So we have 10 crystals of three elements to pick from. Target mean nearest-neighbour distance: 2.389 Å, tolerance 0.030 Å. Calculations are PBE in Quantum ESPRESSO, one crystal at a time.

We don't have to calculate the mean atomic mass. It's already known for every candidate:

<table>
<tr><th>candidate</th><th>structure</th><th>mean atomic mass (u)</th></tr>
<tr><td>WMoN2</td><td>Imm2</td><td>76.95</td></tr>
<tr><td>Mg3SnO4</td><td>Pm-3m</td><td>31.95</td></tr>
<tr><td>GaIn3N4</td><td>P6_3mc</td><td>58.78</td></tr>
<tr><td>MgSnO2</td><td>P2_1/m</td><td>43.75</td></tr>
<tr><td>Hg4Se3S</td><td>P-43m</td><td>133.92</td></tr>
<tr><td>SiCO4</td><td>F-43m</td><td>17.35</td></tr>
<tr><td>La2SeO2</td><td>P-3m1</td><td>77.76</td></tr>
<tr><td>ScAl3N4</td><td>Cm</td><td>22.74</td></tr>
<tr><td>ZnCuO2</td><td>F-43m</td><td>40.23</td></tr>
<tr><td>Ti4CN3</td><td>Pm-3m</td><td>30.69</td></tr>
</table>

Earlier results for crystals of three elements show a pattern. Those with a higher mean atomic mass mostly have a larger mean nearest-neighbour distance. We use that to pick the next candidate.

We start with SiCO4. Its mean nearest-neighbour distance comes out at 1.413 Å. Below target. Next is Hg4Se3S, whose mean atomic mass is higher, at 133.92 u. We get 2.652 Å. Too high. So next we want a lower mean atomic mass. That's La2SeO2, at 77.76 u. It gives 2.561 Å. Above target. Next is GaIn3N4, whose mean atomic mass is lower, at 58.78 u. We get 2.047 Å. Draw a straight line through the last two results. Target at a mean atomic mass of about 71.41 u. So we take WMoN2, whose mean atomic mass is 76.95 u. That gives 2.172 Å. That was five runs in total. Put the results next to the search rule and we get a window for the mean atomic mass, from 76.95 u to 77.76 u. None of the untried crystals fits in that window. The nearest value we saw was for La2SeO2: 2.561 Å.